Tuning the mean nearest-neighbour distance of Cu3Sn (Pmmn) through the biaxial strain in the (010) plane

This search concerns Cu3Sn (Pmmn). We want its mean nearest-neighbour distance to come to 2.5839 Å, within 0.0010 Å, by choosing the biaxial strain in the (010) plane. Each setting is calculated with PBEsol in VASP. The calculations can be done only at -3.6, -2.4, -1.2 and 0 %.

The first run is at 0 %. It gives 2.5984 Å. So far the result is too high. Since stretching a crystal usually moves its atoms apart, we move to -1.2 %. The result is 2.5940 Å. Draw a straight line through the last two results. It meets the target near -4.0 %. The closest setting we can use is -3.6 %, which gives 2.5702 Å. The last two runs give a linear estimate of about -2.2 %. The nearest available setting is -2.4 %. There we get 2.5833 Å. The tolerance is met. The search took four runs in total.